Searching crystals that contain bromine for a target effective electron mass

Target: an effective electron mass of 0.744 mₑ, tolerance 0.020 mₑ, among 11 crystals that contain bromine. The calculations use PBE in CP2K and treat one candidate at a time. A prior relaxation with PBEsol supplies the structures used here.

The band gap of each candidate is known from earlier calculations and appears below.

```
candidate              band gap (eV)
CsInBrCl (P4mm)                 2.64
Cs2GePbIBr5 (I4mm)              0.82
Na4Br3Cl (Pm-3m)                4.39
Na4TlBrCl4 (R-3m)               3.47
Cs12Br5Cl3O2 (R32)              2.16
Cs2Pb2Br3Cl3 (Pmmm)             1.45
Cs2GePbI4Br2 (I4/mmm)           0.54
Ba5Br8Cl2 (P4/n)                4.65
CsRbPb2Br6 (P4/mmm)             1.67
Li3IBr2 (I4/mmm)                4.43
Ba2IBrF2 (P2_1/m)               4.61
```

Among crystals that contain bromine, earlier results show that a larger band gap mostly goes with a larger effective electron mass. This guides the choice. The search begins with Cs12Br5Cl3O2, whose effective electron mass is 0.376 mₑ. The result falls short of the target. We move to a larger band gap and pick Na4Br3Cl (4.39 eV), which gives 0.333 mₑ. The result for Na4Br3Cl breaks the expected trend and moves away from the target, so more than the band gap counts. Since the value is too low, we choose Ba5Br8Cl2, whose band gap is larger at 4.65 eV. Its result is 0.752 mₑ. This crystal meets the target of 0.744 mₑ. The search ends after three runs.